Finding the share of Pb replaced by Ge that gives PbSe (rock salt) a set volume per atom

Search over share of Pb replaced by Ge for PbSe (rock salt): the volume per atom should come to 22.49 Å³ within 0.40 Å³. Calculations: PBE, GPAW 26.7.0. Calculations can be done at 0, 25, 50, 75 and 100 % only.

The first run, at 75 %, gives 24.66 Å³. Too high. One run does not show which way to go, so a second run is made at 25 %: 28.33 Å³. Wrong direction. Next run on the other side, at 100 %: 22.45 Å³. That is near enough to 22.49 Å³, so the search ends after three runs. Between the runs, an interpolation puts exactly 22.49 Å³ at about 99.5 %.